# Selecting a crystal from crystals that contain aluminium by its formation energy

A formation energy of -0.1864 eV/atom, within 0.0200 eV/atom, is the target. The 11 candidates are crystals that contain aluminium, and each is calculated individually with PBE in SIESTA 5.4.2.

The table below lists the mean nearest-neighbour distance for each candidate. The values come from earlier calculations.

```
candidate,structure,mean nearest-neighbour distance (Å)
Al3Co,P4/mmm,2.551
Al3Ga2InP5N,Cm,2.261
BaAlCuH6,F-43m,1.947
AlPbAsSe,P4/mmm,2.899
BaAl4,I4/mmm,2.867
InAlN2,I-42d,1.987
LaScAl2O6,I-42m,1.994
Al4As3P,I-42m,2.439
Al3Ga2InP2N4,Cm,2.048
Al2GaIn3As3P3,Cm,2.464
HfNbAlC,P-6m2,2.404
```

For crystals that contain aluminium, earlier results link mean nearest-neighbour distance and formation energy. Those with a larger mean nearest-neighbour distance mostly have a higher formation energy. This relation guides the choice.

The first candidate, Al3Co, gives -0.2620 eV/atom. Since the result is too low, BaAl4 is chosen next for its larger mean nearest-neighbour distance of 2.867 Å. It yields -0.2994 eV/atom. With BaAl4, the search moved away from the target despite the rule of thumb. The mean nearest-neighbour distance is only part of the picture. A result that is too low calls for a larger mean nearest-neighbour distance. The candidate AlPbAsSe has 2.899 Å. It yields -0.1951 eV/atom. This value is within the tolerance. The search thus ends after three runs with this crystal.